For SiO2 (rutile), we look for the strain along [110] under uniaxial stress at which the maximum zone-centre phonon frequency without LO shift comes to 965.70 cm⁻¹, allowing 3.00 cm⁻¹ either way. We use LDA in VASP for each calculation. For this question, the runs are limited to -2, -1, 0, +1 and +2 %. Other settings cannot be computed here.

We start at -2 % and get 971.49 cm⁻¹.

Here is what we know so far: the first run used the end of the range, and its value is too high. The remaining settings all lie on one side of it. Trying 0 % next, we get 943.61 cm⁻¹.

The target is somewhere between the results at -2 % and 0 %. A run at -1 %, between them, gives 956.29 cm⁻¹.

Neither -2 % nor -1 % gets within the tolerance, even though the target of 965.70 cm⁻¹ lies between their results and no setting lies between them. We take -2 % as the closest, with 971.49 cm⁻¹. For a rough idea, a straight line between the two results meets the target at about -1.6 %.